The aim is to identify, among 10 crystals that contain magnesium, a crystal with a band gap within 0.20 eV of 7.19 eV. The band gap is obtained with G0W0@PBE in ABINIT 10.8.3 for a single candidate at a time. Before these calculations, the structures were relaxed with a different method, PBEsol.

The mean atomic mass is already known for each candidate and is listed below:

```
candidate           mean atomic mass (u)
CaMg2N2 (P-3m1)                     23.3
Mg2ZnO3 (P-3m1)                     27.0
MgSe (zinc blende)                  51.6
Mg2HgTe2Se (P3m1)                   97.2
MgGeN2 (P3m1)                       31.2
MgCd2Te2Se (P3m1)                   97.2
MgZn2O3 (P3m1)                      33.8
MgO (rock salt)                     20.2
MgZn2S3 (P3m1)                      41.9
MgS (rock salt)                     28.2
```

Within crystals that contain magnesium, earlier calculations show that a smaller band gap mostly accompanies a higher mean atomic mass. Candidates are chosen with this in mind. MgZn2O3 is calculated first and gives 2.65 eV. Being too low, this result points to a crystal with a lower mean atomic mass. The choice falls on MgO (20.2 u), which yields 7.16 eV. Since this result is within the tolerance, the crystal in question is the one looked for.